### Search among crystals of space group P6_3mc for a specified value of the transverse speed of sound

Among 13 crystals of space group P6_3mc, the one with a transverse speed of sound of 2.22 km/s, within 0.08 km/s, is sought. The transverse speed of sound is calculated for one candidate at a time with MACE-MPA-0 in MACE 0.3.16.

For all candidates, the mean atomic mass is available beforehand. The values are listed below.

| candidate | mean atomic mass (u) |
|---|---|
| VGaC2 | 36 |
| BaIn2SbP | 104 |
| MgHgTe2 | 120 |
| MgIn2SbP | 81 |
| La7Co3 | 115 |
| LiZnGe | 48 |
| TiAlWC | 68 |
| HfSiC2 | 58 |
| Zn2CdO3 | 49 |
| TaSiC2 | 58 |
| Zn2CuO3 | 40 |
| CaIn2SbP | 84 |
| SrIn2SbP | 94 |

Among crystals of space group P6_3mc, earlier results indicate that the transverse speed of sound is mostly lower where the mean atomic mass is higher. This trend was used in selecting candidates.

The search is started with HfSiC2, which gives 1.93 km/s.

This result is too low, so a crystal with a lower mean atomic mass is taken next: LiZnGe, with a mean atomic mass of 48 u. It gives 1.87 km/s.

The result for LiZnGe moved away from the target, contrary to the rule of thumb, so the mean atomic mass alone does not determine the outcome. The search is continued. Since the value is too low, the search moves to a lower mean atomic mass. For VGaC2, with 36 u, 3.52 km/s is obtained.

With the result above the target, Zn2CuO3 is selected next for its higher mean atomic mass of 40 u. This yields 2.27 km/s.

As this value lies within the tolerance of the target, the search among the crystals was concluded with this candidate.